**Finding the right pressure for a chosen lattice parameter a in Al4GeC2 (R3m)**

The question here is which pressure brings the lattice parameter a of Al4GeC2 (R3m) to 3.1701 Å, within 0.0030 Å. We answer it with PBE calculations in CP2K. The choice is limited to the settings that can actually be calculated, namely 0, 1.5, 3 and 6 GPa.

A first calculation at 0 GPa yields 3.2250 Å. The value so far is too high. Since pressure usually shortens the lattice parameters, the next setting to try is 3 GPa, which gives 3.1964 Å. The linear estimate from the last two runs is about 5.8 GPa. The nearest setting to that is 6 GPa, and the run there gives 3.1713 Å. With this result inside the tolerance, the search is complete after three runs.